Searching crystals that contain ruthenium for one with a wanted shear modulus

To find, among 14 crystals that contain ruthenium, the one with a shear modulus of 180.59 GPa, within 5.00 GPa, I calculated the candidates one by one using PET-OMat-S in UPET. The following table gives the volume per atom of all the candidates, as found in earlier calculations.

| candidate | structure | volume per atom (Å³) |
|---|---|---|
| AlCo2Ru | Heusler | 12.5 |
| Co2NiRuSi8 | P2/m | 13.6 |
| NiRuSi | P-62m | 12.5 |
| NiRu3 | Pmmm | 13.1 |
| TiVMnRu | P4mm | 13.3 |
| TaNbRu2 | P4mm | 16.2 |
| CrRuB8 | P2/m | 7.7 |
| Ru4Ge3Pb | R3 | 15.9 |
| Al4NiRhRu2 | Pmm2 | 13.2 |
| Al4Ni3Ru | P4/mmm | 12.4 |
| CoRuSi | half-Heusler | 13.8 |
| Ru3Si2 | P-6m2 | 14.8 |
| CoRu3Si3Ge | Pm | 13.6 |
| LiGa2Ru | Heusler | 14.0 |

Among crystals that contain ruthenium, a larger volume per atom has mostly gone with a lower shear modulus in earlier results, which helped decide which candidate to try.

The search began with CoRu3Si3Ge, at 93.13 GPa. Since the result was below the target, I moved to CrRuB8, with a smaller volume per atom of 7.7 Å³, and got 183.52 GPa. That matches 180.59 GPa, so this crystal is the one the search was after.